Using PET-OMat-S in UPET, we searched for the strain along [001] under uniaxial stress at which Ti2Al9W (P4/mmm) has a volume per atom of 15.52 Å³, within 0.01 Å³. Only -2.4, -1.6, -0.8 and 0 % are available as settings for the runs.

The run at 0 % gives 15.64 Å³. It is known that stretching a crystal usually gives it more volume. The result so far was too high, so the next setting was −0.8 %. This gave 15.61 Å³. We went further in the same direction, to −1.6 %. This gives 15.56 Å³. The linear estimate is −2.24 %. The nearest setting we can use is −2.4 %. It gives 15.52 Å³. The search stops here, since the result matches 15.52 Å³ within the tolerance.

We list the runs in the table below. They appear in the order in which they were made.

| strain (%) | volume per atom (Å³) |
|---|---|
| 0 | 15.64 |
| −0.8 | 15.61 |
| −1.6 | 15.56 |
| −2.4 | 15.52 |